### Tuning the volume per atom of HfTi4V2N7 (R3m) by biaxial strain in the (0001) plane

This memo records a search for the biaxial strain in the (0001) plane at which HfTi4V2N7 (R3m) reaches a volume per atom of 9.19 Å³, give or take 0.01 Å³. All runs use PBEsol in Quantum ESPRESSO 7.5. I can run the calculation at -2.25, -1.5, -0.75 and 0 % and at no other setting.

Starting point: 0 %, with a result of 9.35 Å³.

Status: the value is too high. From physics, stretching a crystal usually gives it more volume. I therefore ran -1.5 % next, which returned 9.19 Å³.

With 9.19 Å³ at -1.5 %, the target of 9.19 Å³ is met.